## Matching a desired bulk modulus within crystals that contain niobium

To find which of 9 crystals that contain niobium has a bulk modulus of 145.2 GPa within 6.0 GPa, calculations with PET-OMAD-S in UPET were carried out candidate by candidate. Earlier calculations have provided the formation energy for each candidate. These values are given below.

| candidate | formation energy (eV/atom) |
|---|---|
| Ta2Nb2CN (P3m1) | -0.78 |
| NbAlRu2 (Heusler) | -0.64 |
| Ti2Nb2CN3 (P4mm) | -1.41 |
| Ti2TaNbSi8 (Amm2) | -0.58 |
| NbPt (R-3m) | -0.35 |
| TaNbC2 (P4/nmm) | -0.66 |
| Zr3TiNb2N6 (Pm) | -1.69 |
| TiNbAlC (P-6m2) | -0.69 |
| ZrNb3Mo2N6 (P3m1) | -1.03 |

The selection was guided by earlier results for crystals that contain niobium, in which a higher formation energy is mostly accompanied by a lower bulk modulus.

1. The calculation for Ta2Nb2CN, taken first, gave 227.1 GPa.
2. The target having been exceeded, Ti2TaNbSi8 was chosen for its higher formation energy of -0.58 eV/atom. Its calculation gave 146.0 GPa.

With this, the sought crystal was found after two runs in total.